The aim of this numerical experiment is to find the share of In replaced by Sc at which the volume per atom of In2FeS4 (spinel) reaches 21.443 Å³, within 0.050 Å³, using PBE calculations in GPAW. The setup permits computations at 0, 25, 50, 75 and 100 %, and no further settings are included in the series.

The first run, at 100 %, gives 20.634 Å³. The extreme setting used in the first run produced a value that was too low, which leaves only one side of the range open. The run with 50 % follows and gives 21.206 Å³. From a straight line through the last two points, the target should lie at about 29 %. The closest setting that can be used is 25 %, which yields 21.438 Å³. This lies within the tolerance around the target of 21.443 Å³, so the search ends here after three runs.